**Biaxial strain in the (111) plane needed for a chosen minimum optical phonon frequency in BaS (rock salt)**

This search uses PBEsol in Quantum ESPRESSO 7.5 to find out at which biaxial strain in the (111) plane the minimum optical phonon frequency of BaS (rock salt) comes to 148.7 cm⁻¹, within 0.6 cm⁻¹. For this, the options are -1.5, -0.75, +0.75 and +1.5 %, with nothing outside that list.

At +1.5 %, the first result is 139.3 cm⁻¹. Run one used an extreme setting, and its value was too low. That leaves settings on one side only, and -0.75 % comes next, giving 149.0 cm⁻¹. That is within tolerance of the target, so the search stops here after two runs.